Our task is to find, among 8 crystals of space group P6_3/mmc, a crystal whose volume per atom is 16.37 Å³, within 0.60 Å³. Each candidate is calculated in turn with RPBE+D4, using VASP 6.6.1. The table below lists the mean atomic mass of each candidate, which is already known.

\begin{tabular}{lr}
\hline
candidate & mean atomic mass (u) \\
\hline
BN & 12.41 \\
MoTe2 & 117.05 \\
MoSe2 & 84.63 \\
MoS2 & 53.36 \\
Mg & 24.30 \\
Re & 186.21 \\
C & 12.01 \\
WS2 & 82.65 \\
\hline
\end{tabular}

We let earlier results for crystals of space group P6_3/mmc guide the choice. In those, a higher mean atomic mass mostly came with a larger volume per atom.

First we calculate BN and find 8.34 Å³. The value lies below the target. Moving to a higher mean atomic mass, we calculate MoSe2, whose mean atomic mass is 84.63 u, and get 19.22 Å³. A linear estimate from the last two results points to a mean atomic mass of about 65.71 u. Of those left, MoS2 is nearest at 53.36 u. It gives 16.68 Å³. This is the crystal we were looking for, and the search ends here after three runs.